The task is to find, among 14 crystals of four elements, a crystal with a band gap of 1.280 eV. The tolerance is 0.200 eV. The calculations use GLLB-SC in GPAW, one candidate at a time. Before these calculations, the structures were relaxed with another method. That method was r2SCAN. We know the mean atomic mass of each candidate in advance. The table shows these values.

| candidate | mean atomic mass (u) |
|---|---|
| Cd3TeSeS (Imm2) | 96 |
| YScIn2N4 (Cm) | 52 |
| CdGe2SnN4 (Cm) | 54 |
| Mg3ZnSe3S (Cm) | 51 |
| ScTaPb2O6 (P4/mmm) | 74 |
| MgCd2SeS2 (Imm2) | 65 |
| Rb2IBrO6 (R3m) | 47 |
| Zn3CdSeS3 (P3m1) | 60 |
| Ti4Pb2O9F2 (C2/m) | 46 |
| Zn3Cd3Te4Se2 (Pm) | 100 |
| Zn4TeSe2S (Cm) | 72 |
| Mg4SiGeO8 (P3m1) | 23 |
| BaSrHgP2 (Cmc2_1) | 97 |
| ZnCd3SeS3 (Pm) | 72 |

We use a rule from earlier results for crystals of four elements. In these crystals, the band gap mostly falls as the mean atomic mass rises. So a higher mean atomic mass points to a smaller band gap. We start with Rb2IBrO6. The calculation gives 5.364 eV. Since the result is too high, the next candidate has a higher mean atomic mass. It is Cd3TeSeS, whose mean atomic mass is 96 u. The calculation gives 1.263 eV. The result lies within the tolerance. So this is the crystal sought.